Among 10 crystals that contain tantalum, I searched for one with a transverse speed of sound of 3.22 km/s, to within 0.08 km/s, calculating candidates one by one with PBEsol in the unnamed plane-wave code. The mean atomic mass is already known for every candidate and is listed below.

\begin{tabular}{lrr}
\hline
candidate & structure & mean atomic mass (u) \\
\hline
TiTaGe2 & R-3m & 93.52 \\
HfTaVN3 & P-6 & 75.40 \\
Na2TaNbO6 & P4/mmm & 41.58 \\
Ta2NbCN2 & Amm2 & 82.47 \\
TaMoC2 & P-3m1 & 75.23 \\
TaAlC2 & P4/mmm & 57.99 \\
TaSbO5 & Pm & 54.67 \\
Rb2KTa2NbO9 & P3m1 & 53.92 \\
TaWC & P3m1 & 125.60 \\
TaPt5 & C2/m & 192.73 \\
\hline
\end{tabular}

I rely on a trend seen in earlier results for crystals that contain tantalum: those with a higher mean atomic mass mostly have a lower transverse speed of sound.

1. Starting with TaAlC2, I obtain a transverse speed of sound of 4.39 km/s.
2. The result is too high. Next is TaWC, whose mean atomic mass is higher at 125.60 u, and it gives 3.26 km/s.

So this is the one, found after two runs.